This report covers a search for the strain along [010] under uniaxial stress that gives Al7GaP8 (Pm) a minimum direct gap of 2.45 eV within 0.02 eV, based on HSE06 calculations in VASP 6.6.1. All structures were first relaxed with r2SCAN and then used as input. No settings other than -2, -1, 0, +1 and +2 % can be run.

Run 1 at -1 %: 2.67 eV.

Above target. A run at +1 % is added to determine the direction and returns 2.45 eV.

This is within tolerance of the target, and the search ends.